We look for a crystal with an elastic constant C33 of 143.3 GPa, give or take 10.0 GPa, among 13 crystals that contain aluminium. Each candidate is calculated in turn with r2SCAN in the unnamed code. For each candidate, the volume per atom from earlier calculations is listed here.

```
candidate             volume per atom (Å³)
AlGaCu2O4 (R-3m)                     10.39
ScAlO3 (R32)                         10.06
AlAs (wurtzite)                      22.89
Al2GaSbAs2 (P3m1)                    24.98
AlInAu2O4 (R-3m)                     12.86
AlIn2AsP2 (P3m1)                     24.76
Al3CuIr (P3m1)                       15.24
AlNi2AgTe4 (I-42m)                   26.46
Al2CuRh (P3m1)                       13.97
Al2Pt (I4/mmm)                       14.99
Al2NiRu (P4/mmm)                     12.58
LuScAlBiO6 (R3)                      12.14
Al6Ni3PtRu2 (P4/mmm)                 12.76
```

In crystals that contain aluminium, as earlier results show, the elastic constant C33 mostly decreases as the volume per atom becomes larger. This served as our guide in the search.

Our first candidate, Al6Ni3PtRu2, gives an elastic constant C33 of 323.4 GPa. Since the value is too high, the next choice is AlAs, with a larger volume per atom of 22.89 Å³. Its result is 161.1 GPa. A linear estimate from the last two results gives a volume per atom of about 24.00 Å³. The closest remaining candidate is AlIn2AsP2, at 24.76 Å³. It gives 139.4 GPa. That matches the target of 143.3 GPa, and the search stops after three runs.